Which of 12 barium vacancies has a defect formation energy of 3.988 eV, within 0.300 eV? We calculate the defect formation energy with r2SCAN in the unnamed code, one candidate at a time.

The table below lists the outward shift of the neighbours of every candidate, taken from earlier calculations.

| candidate | crystal structure | defect | mean outward shift of neighbours (Å) |
|---|---|---|---|
| AcBa3 | P6_3/mmc | Ba vacancy, cell of 23 atoms | -0.05 |
| Ba3In2SeO5 | P4/mmm | Ba vacancy (12-fold site), cell of 32 atoms | 0.15 |
| Ba2TiNbO6 | P4/mmm | Ba vacancy, cell of 29 atoms | 0.05 |
| BaGa6Ag | P4/mmm | Ba vacancy, cell of 31 atoms | -0.05 |
| BaAl2B2O7 | R32 | Ba vacancy, cell of 47 atoms | 0.13 |
| Ba3Zn2Au2P4 | P-3m1 | Ba vacancy (next to 6 Au and 6 P), cell of 32 atoms | 0.00 |
| BaLiF3 | cubic perovskite | Ba vacancy, cell of 39 atoms | 0.12 |
| BaZnSnSb2 | Cmc2_1 | Ba vacancy, cell of 29 atoms | -0.04 |
| BaCaAu2Sb2 | P-3m1 | Ba vacancy, cell of 23 atoms | -0.01 |
| Ba2SrTi3O9 | Pm | Ba vacancy (site 1 of 2), cell of 29 atoms | 0.02 |
| Ba2ZrNbO6 | P4/mmm | Ba vacancy, cell of 29 atoms | 0.08 |
| Ba2CuHgO4 | P4/mmm | Ba vacancy, cell of 31 atoms | 0.17 |

Among barium vacancies, a larger outward shift of the neighbours mostly goes with a higher defect formation energy, as earlier results show. The search uses this to choose its candidates.

For the Ba vacancy in BaGa6Ag, the first candidate, the calculated defect formation energy is 3.329 eV. The value falls short, so the search moves to a larger outward shift of the neighbours. The Ba vacancy in BaZnSnSb2, at -0.04 Å, returns 3.169 eV. The value for the Ba vacancy in BaZnSnSb2 moves the wrong way. Clearly the outward shift of the neighbours is not all that counts. A larger outward shift of the neighbours should raise the value, so we try the Ba vacancy in BaCaAu2Sb2 (-0.01 Å) and find 3.835 eV. The crystal thus fulfils the condition, and the search ends after three runs.